This entry finds the thickness of a film with (110) faces at which the mean nearest-neighbour distance of CdO (zinc blende) reaches 2.1619 Å, within 0.0020 Å. Calculations with PBE in GPAW supply each value. Runs are possible at 5.5, 7.3, 9.1 and 10.9 Å only.

The first run, at 10.9 Å, gives 2.1686 Å. The first result, from a setting at the end of the range, lies above the target. The remaining settings all lie on one side, and the search picks 7.3 Å from them. This run returns 2.1466 Å.

The runs at 7.3 Å and 10.9 Å enclose the target. A run at 9.1 Å, between them, gives 2.1621 Å. The value falls within the tolerance of the target, which ends the search.